The question in this part is which of 14 crystals that contain lead has a minimum direct gap of 1.586 eV, within 0.090 eV, where the minimum direct gap is calculated for one candidate at a time with WC in SIESTA 5.4.2. For the structures, I used geometries that had been relaxed earlier with PBEsol.

Each candidate is listed below together with its mean atomic mass, which was known in advance.

| candidate | structure | mean atomic mass (u) |
|---|---|---|
| ZrPb3O5 | I4/mcm | 88 |
| ZrSnPb2O6 | P4/mmm | 72 |
| SrZr2PbO6 | I-42m | 57 |
| HfAl2PbO6 | I-42m | 54 |
| ZrTiPb2O6 | P4mm | 65 |
| HfTiPb2O6 | P4/mmm | 74 |
| CdPb5S6 | C2/m | 112 |
| Cs2CdPbCl6 | P4/mmm | 80 |
| CaHf2PbO6 | Pmm2 | 70 |
| SrHf2PbO6 | P4/mmm | 75 |
| PbAsO3 | Fm-3m | 66 |
| BaZr2PbO6 | P4/mmm | 62 |
| Mg4Pb4SeS7 | Cm | 77 |
| ZrTiPb2O6 | I4mm | 65 |

Since earlier results for crystals that contain lead show that a higher mean atomic mass generally comes with a smaller minimum direct gap, this was used as a guide in the search. I started with Mg4Pb4SeS7, and its minimum direct gap comes out as 1.687 eV. The value is above the target, so the search moves to a candidate with a higher mean atomic mass. This is Cs2CdPbCl6, whose mean atomic mass is 80 u, and it gives 2.340 eV. Against the rule of thumb, Cs2CdPbCl6 moved the result further from the target, which shows that the mean atomic mass alone does not decide the outcome, and the search goes on. Since the result is too high, I chose a crystal with a higher mean atomic mass next, namely ZrPb3O5 (88 u), and it gives 1.609 eV. This meets the target of 1.586 eV within the tolerance, so the search ends with this crystal after three runs.